The search covers 12 crystals of four elements. The goal is a minimum direct gap of 3.428 eV, within 0.090 eV. Each candidate is calculated in turn with RS-DDH in VASP. The structures were relaxed with PBEsol before these calculations. The candidates and their known mean atomic mass are as follows:

<table>
<tr><th>candidate</th><th>structure</th><th>mean atomic mass (u)</th></tr>
<tr><td>Zn2GaPN4</td><td>I-4</td><td>35.94</td></tr>
<tr><td>Zn4CdSe3S2</td><td>I-4m2</td><td>67.50</td></tr>
<tr><td>Li2Ga2TeO3</td><td>C2</td><td>41.12</td></tr>
<tr><td>Li2Ga2TeSe3</td><td>C2</td><td>64.73</td></tr>
<tr><td>Mg4CdSe3S2</td><td>I-4m2</td><td>51.07</td></tr>
<tr><td>Zn2InPN4</td><td>I-4</td><td>41.57</td></tr>
<tr><td>Ca2GaAgTe4</td><td>I-42m</td><td>96.02</td></tr>
<tr><td>Be4CdSe3S2</td><td>I-4m2</td><td>44.95</td></tr>
<tr><td>Li2Ga2TeS3</td><td>C2</td><td>47.14</td></tr>
<tr><td>ScZn2PN4</td><td>I-4</td><td>32.84</td></tr>
<tr><td>GaCd2AgTe4</td><td>I-42m</td><td>114.10</td></tr>
<tr><td>Zn2AlPN4</td><td>I-4</td><td>30.59</td></tr>
</table>

The candidates are crystals of four elements. In earlier results for such crystals, a higher mean atomic mass mostly went with a smaller minimum direct gap. This rule guides the search.

The first candidate is Li2Ga2TeO3. Its minimum direct gap comes out at 3.617 eV. This is above the target. A candidate with a higher mean atomic mass is needed, and Be4CdSe3S2 (44.95 u) is chosen. It gives 3.423 eV. This is the crystal that was sought. The search ends.